We search 12 crystals that contain zirconium for one with an elastic constant C12 of 110 GPa within 5 GPa, calculating the elastic constant C12 with rigid-ion Morse in LAMMPS 22 Jul 2025 for one candidate at a time. The following table gives the volume per atom of each candidate as obtained in earlier calculations.

```
candidate,volume per atom (Å³)
Sr3Zr2SnO9 (P4/mmm),14.1
CaZrAl2O6 (P4/mmm),9.8
Sr2ZrSnO6 (P4mm),14.0
Ba2SrZrTi2O9 (P-3m1),13.2
BaSr2Zr3O9 (P4/mmm),14.5
ZrSi2SnO8 (I-4m2),10.8
ZrTiCo2O6 (R3),11.3
Ca2ZrSnO6 (P4/mmm),13.5
Ba2Zr2Ge3O12 (R-3),12.5
Ba2SrZr3O9 (P-3m1),14.6
ZrNiO3 (R-3),11.8
ZrO2 (rutile),12.8
```

We rely on earlier results for crystals that contain zirconium, in which a larger volume per atom mostly accompanies a lower elastic constant C12, to select among the candidates.

1. We start with Sr2ZrSnO6, whose elastic constant C12 comes out at 79 GPa.
2. Since the result is too low, the next candidate has a smaller volume per atom. For Ba2SrZrTi2O9 (13.2 Å³), we obtain 108 GPa.

The result identifies this crystal as the one sought.